The aim is to identify which of 11 films with (010) faces has a net spin moment per atom of 0.4 μB, within 0.1 μB. The net spin moment per atom is calculated for one candidate at a time, using LDA in SIESTA. Prior to these calculations, all structures were relaxed with PBEsol. The table below lists the previously calculated density of states near the Fermi level for each of the candidates.

```
candidate        crystal structure                     film  DOS within 0.2 eV of the Fermi level (states/eV per atom)
MnFe2Ni3B6(010)                  –   9 Å, Mn at the surface                                                        0.4
RbCuBr3(010)                  Pbcn                   18.3 Å                                                        0.7
NbMnP(010)                    Pnma                    3.6 Å                                                        1.0
Fe3CoNiPd(010)                Amm2                    7.3 Å                                                        1.1
CrSb2(010)                    Pnnm                    6.8 Å                                                        0.7
FeB4(010)                     Pnnm                    7.9 Å                                                        0.4
CrCo2Pd3O6(010)               C2/m                   12.8 Å                                                        0.5
TaCrN2(010)                     Cm                    6.2 Å                                                        0.6
Fe2SnSb3(010)                    –  13 Å, Sn at the surface                                                        0.7
TiVO4(010)                    Cmmm                    6.5 Å                                                        0.3
Co3PdPt2O6(010)               C2/m                    8.4 Å                                                        0.6
```

Previous calculations on films with (010) faces show a tendency for the net spin moment per atom to be larger when the density of states near the Fermi level is higher. This tendency informs the choice of the next candidate.

1. The first candidate is MnFe2Ni3B6(010), whose net spin moment per atom comes out as 0.1 μB.
2. The value lies below the target. The search therefore moves to TaCrN2(010), whose density of states near the Fermi level of 0.6 states/eV per atom is higher, and obtains 0.2 μB.
3. Fitting a straight line to the last two points gives a density of states near the Fermi level of roughly 1.0 states/eV per atom for the target. Among the candidates left, NbMnP(010), with 1.0 states/eV per atom, is closest. Its result is 0.4 μB.

The value agrees with the target of 0.4 μB within the tolerance, so this crystal is the one being looked for.